### Tuning the volume per atom of SrTi2PbO6 (P4/mmm) by biaxial strain in the (001) plane

The target is a volume per atom of 12.64 Å³ for SrTi2PbO6 (P4/mmm), within 0.03 Å³. We calculate with PBE in the unnamed code to locate the biaxial strain in the (001) plane that gives it. Runs are available at -2, -1, 0, +1 and +2 % and at no other setting.

The search begins at -2 %, which gives 12.04 Å³.

With the value too low, the study turns to the side that the physics favours, because stretching a crystal usually gives it more volume. It runs 0 % and obtains 12.34 Å³.

From the last two runs, a linear estimate puts the target at about +2.0 %. The run at +2 %, the nearest available setting, returns 12.66 Å³.

This is within the tolerance, so the search ends.